## Finding the biaxial strain in the (0001) plane at which LaLuAl2O6 (R32) reaches a target strain normal to the plane

At which biaxial strain in the (0001) plane does the strain normal to the plane of LaLuAl2O6 (R32) reach 0.63 %, within 0.10 %? This section answers the question with PBE calculations in VASP 6.6.1. Calculations are available only at -2.4, -1.2, +1.2 and +2.4 %.

A first calculation at +1.2 % yields -0.56 %. It is known that a crystal that is stretched in a plane usually gets thinner across it. Given a result that is too low, the search continued with -2.4 %, which gave 1.23 %.

From a linear estimate through the last two points, the target lies at about -1.2 %. The next run therefore uses -1.2 % and gives 0.60 %. This lies within the tolerance, and the search ends after three runs.